### Picking a crystal from crystals of four elements to match a set band gap

Problem: which of 11 crystals of four elements has a band gap of 0.9 eV, within 0.2 eV? I calculate the band gap with PBE in GPAW 26.7.0, one candidate at a time.

Here is the formation energy of each candidate as known from earlier calculations.

<table>
<tr><th>candidate</th><th>structure</th><th>formation energy (eV/atom)</th></tr>
<tr><td>Rb3NaMg4F12</td><td>Im-3m</td><td>-3.210</td></tr>
<tr><td>CaAlAgAs2</td><td>Pmmm</td><td>-0.137</td></tr>
<tr><td>CaMgSO</td><td>Pmmm</td><td>-1.818</td></tr>
<tr><td>SrCaCo2O4</td><td>P4/mmm</td><td>-1.798</td></tr>
<tr><td>Ni7PdSiGe7</td><td>Pm</td><td>-0.339</td></tr>
<tr><td>Ta3Nb3C5N</td><td>C2</td><td>-0.335</td></tr>
<tr><td>Cs2KScCl6</td><td>Fm-3m</td><td>-2.158</td></tr>
<tr><td>Mg2ZnCdO4</td><td>P4/mmm</td><td>-1.807</td></tr>
<tr><td>VSi4SnC4</td><td>P3m1</td><td>0.299</td></tr>
<tr><td>BaSrTi2O6</td><td>Cm</td><td>-3.093</td></tr>
<tr><td>Hf2SiSnO8</td><td>Pc</td><td>-2.655</td></tr>
</table>

Earlier results for crystals of four elements show that those with a higher formation energy mostly have a smaller band gap. I use this to choose the next candidate. I begin with Cs2KScCl6 and get a band gap of 4.0 eV. The result is above the target. Next I try Ni7PdSiGe7, whose formation energy is higher (-0.339 eV/atom), and obtain 0.0 eV. To bring the value up I need a lower formation energy, so I calculate Mg2ZnCdO4 (-1.807 eV/atom) and find 0.2 eV. The result is below the target. Next I try CaMgSO, whose formation energy is lower (-1.818 eV/atom), and obtain 0.5 eV. I made four runs in total. Taken together with the guiding rule, they narrow the formation energy of the wanted crystal to the range between -2.158 eV/atom and -1.818 eV/atom. Among the candidates still untried, none has a formation energy there, so I end the search without a result. The closest value was 0.5 eV, for CaMgSO.